# Selecting a crystal by elastic constant C44 from crystals of space group Fm-3m that contain oxygen

The task is to find, among 10 crystals of space group Fm-3m that contain oxygen, one with an elastic constant C44 of 67.8 GPa within 3.0 GPa. Candidates are calculated one by one with PBEsol in the unnamed plane-wave code. The table gives the formation energy of the candidates, known from earlier calculations.

\begin{tabular}{lr}
\hline
candidate & formation energy (eV/atom) \\
\hline
Ba2TaAlO6 & -3.122 \\
SrCaSn2O6 & -2.214 \\
Sr2HfGeO6 & -2.905 \\
Ba2TaGaO6 & -2.841 \\
Sr2ZrPdO6 & -2.458 \\
Ca2GaOsO6 & -2.019 \\
Ba2AlOsO6 & -2.372 \\
Sc6Al2O & -0.951 \\
Ba2ZrRuO6 & -2.651 \\
KBaV2O6 & -2.534 \\
\hline
\end{tabular}

For crystals of space group Fm-3m that contain oxygen, earlier results link a higher formation energy to a lower elastic constant C44 in most cases. The choice of the next candidate follows this trend.

First comes KBaV2O6. Its elastic constant C44 is 135.2 GPa. This is too high, so the next candidate has a higher formation energy: Sc6Al2O, at -0.951 eV/atom. It gives 65.7 GPa. This is the crystal that was looked for, and the search stops here.